### Choice of a crystal with a prescribed maximum lasting d-shell moment from crystals that contain oxygen

To find which of 12 crystals that contain oxygen has a maximum lasting d-shell moment of 1.639 μB within 0.200 μB, I calculated the candidates one by one using w2dynamics at the PBEsol+DMFT level. The geometry of each crystal comes from a prior relaxation with r2SCAN. The calculations assume a paramagnet at 600 K. Earlier calculations give the maximum instantaneous d-shell moment for every candidate, as shown below.

```
candidate,max. instantaneous moment of a d shell (μB)
HfTiO (P2/m),1.56
CrWSbO (P4/nmm),3.73
Sr4TiRuO8 (Cmmm),2.02
TiRuO4 (P2_1/c),1.86
Mg3FeO4 (Pm-3m),3.85
LaFeO3 (R-3c),4.67
VCu3O4 (I-42m),1.59
TiVO4 (P2_12_12_1),1.56
Mg3CuO4 (Pm-3m),0.96
TiTaPb2O6 (P4/mmm),1.27
Hf3NbO8 (Cmmm),1.48
Lu2WMoO8 (Immm),2.18
```

Earlier results for crystals that contain oxygen show that those with a larger maximum instantaneous d-shell moment mostly have a larger maximum lasting d-shell moment, and I used this to guide the choice.

A first calculation for Mg3CuO4 gave 0.912 μB.

The value was too low. HfTiO has a larger maximum instantaneous d-shell moment (1.56 μB) and gave 0.075 μB.

HfTiO did not follow the expected trend, and its result lies further from the target. Factors other than the maximum instantaneous d-shell moment evidently play a part. With the result too low, a larger maximum instantaneous d-shell moment was called for, and Lu2WMoO8 (2.18 μB) came next, giving 1.821 μB.

With this result inside the tolerance, this crystal is the one sought, found after three runs.